Which of 9 crystals that contain indium has a minimum direct gap of 0.98 eV, within 0.06 eV? Candidates are calculated one by one with B3PW91 in PySCF. These calculations used structures already relaxed with r2SCAN.

Known in advance, the mean atomic mass of each candidate is listed below:

```
candidate	structure	mean atomic mass (u)
In4As3P	Amm2	89
AlGaIn2As4	P-4m2	78
AlInSbP	Pmm2	74
AlGaIn2P4	P-4m2	56
AlGaIn2Sb4	P-4m2	102
ScInN2	Pmn2_1	47
Ga3InAs4	Amm2	78
AlGaIn2N4	P-4m2	48
In2AsP	P3m1	84
```

For crystals that contain indium, a higher mean atomic mass has mostly come with a smaller minimum direct gap in earlier results, and the choice uses this.

1. To begin, AlInSbP was calculated. It gives 1.25 eV.
2. Too high. A crystal with a higher mean atomic mass comes next: AlGaIn2As4, at 78 u. It gives 1.37 eV.
3. The rule of thumb fails for AlGaIn2As4, whose result drifted from the target. More than mean atomic mass is at work. To bring the value down, the next candidate has a higher mean atomic mass: In4As3P (89 u). It returns 0.78 eV.
4. The last two points suggest, on a straight line, a mean atomic mass of about 85 u. With 84 u, In2AsP is the closest remaining choice, giving 1.00 eV.

The search ends here, after four runs. This crystal is the one sought.